Looking among 16 crystals of two elements for a longitudinal speed of sound of 4.02 km/s within 0.20 km/s. Longitudinal speed of sound is calculated for one candidate at a time, with PBE in CP2K 2026.2.

Mean atomic mass, already known, for each candidate:

```
candidate,structure,mean atomic mass (u)
ZnO,P4_2/mnm,40.7
Mg7Nb,Fm-3m,32.9
HfAl2,cubic Laves,77.5
ZnS,rock salt,48.7
WGe2,I4/mmm,109.7
CdSb2,Pna2_1,118.6
WO3,P4/nmm,58.0
SnO2,rutile,50.2
ScIn3,Cu3Au type,97.4
MgO,rock salt,20.2
AlN,rock salt,20.5
YB2,P6/mmm,36.8
GaPt3,Cu3Au type,163.7
RuSe2,Pnnm,86.3
LaPd3,Cu3Au type,114.5
WP,I4_1md,107.4
```

In earlier results for crystals of two elements, the longitudinal speed of sound is mostly lower when the mean atomic mass is higher. This is used to pick candidates.

First candidate: HfAl2, longitudinal speed of sound 5.67 km/s. To bring the result down, WGe2 was tried, having a higher mean atomic mass of 109.7 u. It gives 5.40 km/s. The result is too high, so CdSb2 follows, its mean atomic mass higher at 118.6 u. Result 3.11 km/s. The last two results, joined by a straight line, reach the target at a mean atomic mass of approximately 115.1 u. The next candidate is therefore LaPd3 (114.5 u), giving 4.14 km/s. That meets the target. The search ends with this crystal after four runs.